Searching crystals that contain lanthanum for a target density

This protocol describes a search through 10 crystals that contain lanthanum for a density of 3.138 g/cm³, within 0.100 g/cm³. The candidates are calculated one by one with VASP at the PBEsol level. Each candidate is listed below with its mean atomic mass, which is known in advance.

```
candidate              mean atomic mass (u)
LaScB2S6 (R-3)                         39.8
La2AlRuO6 (I4/m)                       50.2
LiLaGe (P6_3mc)                        72.8
LaYTi2Se6 (Fm-3m)                      79.7
La2ZrPbO6 (I-42m)                      67.2
La6ZnSnC2 (P4/mmm)                    104.2
LaNiBi (half-Heusler)                 135.5
La2VAlO6 (P4/mmm)                      45.2
La2CuIrSb4 (P-4m2)                    127.6
LaYGa2O6 (P3m1)                        46.3
```

For crystals that contain lanthanum, earlier results indicate that the density is mostly higher when the mean atomic mass is higher. The next candidate is chosen with this in mind. Run 1: La2VAlO6, which gives 6.740 g/cm³. The result is above the target. We therefore choose a candidate with a lower mean atomic mass, namely LaScB2S6 (39.8 u), and obtain 3.080 g/cm³. Hence this crystal is the one we set out to find, and the search ends.